### Locating the pressure at which BeSnTeC (I2_12_12_1) attains a target density

We determine the pressure at which the density of BeSnTeC (I2_12_12_1) reaches 5.917 g/cm³ within 0.020 g/cm³, using r2SCAN calculations in VASP. Calculations are available only at the following settings: 0, 1.5, 3 and 4.5 GPa.

The first setting, 0 GPa, yields 5.712 g/cm³. It is known that pressure raises the density. As the value so far is too low, the search moves to 1.5 GPa, which gives 5.819 g/cm³. The linear estimate is 2.9 GPa. The nearest setting, 3 GPa, is calculated next and gives 5.920 g/cm³. The setting 3 GPa yields 5.920 g/cm³, which satisfies the target of 5.917 g/cm³. Three runs were needed.

For reference, the full set of runs is tabulated below in order of execution.

| pressure (GPa) | density (g/cm³) |
|---|---|
| 0 | 5.712 |
| 1.5 | 5.819 |
| 3 | 5.920 |